The question in this section is which of 11 crystals that contain silver has a mean nearest-neighbour distance of 2.60 Å, to within 0.01 Å. The mean nearest-neighbour distance was calculated one candidate at a time with PBEsol in the unnamed code.

For each candidate, the known mean atomic mass is shown in the table below.

| candidate | structure | mean atomic mass (u) |
|---|---|---|
| MgAgN | P6_3/mmc | 48.73 |
| Cu2AgPt | P4/mmm | 107.51 |
| In2Ag2SnSb | P-4m2 | 114.31 |
| GaAgO2 | I-42d | 52.40 |
| CdAg2PbTeS3 | Cm | 94.89 |
| AgHgAsS3 | Cc | 79.93 |
| LaAg2SbSe2O2 | P4mm | 83.29 |
| CoNiCuAgSn4 | Pm | 95.49 |
| AlAgSe2 | I-42d | 73.20 |
| LiTa2AgSe6 | R3 | 95.05 |
| YAgS2 | P-42_1m | 65.22 |

The choice of candidates was guided by earlier results for crystals that contain silver, in which a higher mean atomic mass is mostly accompanied by a larger mean nearest-neighbour distance.

The calculation for LiTa2AgSe6, the first candidate, gives 2.48 Å. The result falls short of the target, so Cu2AgPt was chosen for its higher mean atomic mass (107.51 u). It gives 2.60 Å. As this falls within the tolerance, this crystal is the one sought, and no further crystals were examined.